### Finding a target shear modulus among crystals that contain cobalt

Candidates: 10 crystals that contain cobalt. Target: a shear modulus of 95.08 GPa, within 2.00 GPa. Method MACE-MPA-0, code MACE, one candidate per run. Previously calculated volume per atom for each candidate:

```
candidate   structure  volume per atom (Å³)
Co3Ru2W          P3m1                12.950
Ta2Co7Mo4         R3m                12.956
Co3Pd2Si10       C2/m                14.198
Co6PbSb        P4/mmm                13.267
Al6CoNi         P-6m2                14.006
Na2MnCoAs2      P-4m2                18.582
ZrHfCo4Ge4       Cmmm                14.616
Co4AgPd3         R-3m                13.729
TaVCo6           Cmmm                11.803
Co6NiPtSi8         R3                11.262
```

Trend from earlier results, limited to crystals that contain cobalt: larger volume per atom, mostly lower shear modulus. Candidates are picked accordingly.

Run 1 is Co3Pd2Si10. Its shear modulus is 50.11 GPa.

Too low. The next choice is Co6NiPtSi8, whose volume per atom is smaller at 11.262 Å³. It yields 95.23 GPa.

This is the crystal that was looked for, after two runs.